## Screening of crystals that contain fluorine by band gap

A band gap of 3.17 eV, within 0.30 eV, is the target of this search among 13 crystals that contain fluorine. For each candidate, the band gap is obtained from a separate AM05 calculation in ABINIT 10.8.3.

For each candidate, the volume per atom obtained in earlier calculations is shown below.

| candidate | structure | volume per atom (Å³) |
|---|---|---|
| ScF3 | ReO3 type | 16.5 |
| AlF3 | ReO3 type | 11.8 |
| BaNaF3 | cubic perovskite | 15.1 |
| SnF2 | fluorite | 16.5 |
| BaAgF3 | cubic perovskite | 18.5 |
| RbHgF3 | cubic perovskite | 19.1 |
| KBaF3 | cubic perovskite | 20.4 |
| Al2GaF9 | P-3m1 | 12.3 |
| GaF3 | ReO3 type | 13.5 |
| PbF2 | fluorite | 17.4 |
| BaLiF3 | cubic perovskite | 12.7 |
| AgF | rock salt | 14.9 |
| CdF2 | fluorite | 13.2 |

For crystals that contain fluorine, it is known from earlier results that a larger volume per atom is mostly accompanied by a smaller band gap. This trend is used to select the next candidate.

The calculation of BaLiF3 is carried out first and gives 6.64 eV. This result is above the target, so a crystal with a larger volume per atom is taken next: SnF2, whose volume per atom is 16.5 Å³. It gives 3.26 eV. The target is thereby met within the tolerance, and this crystal is taken as the one looked for.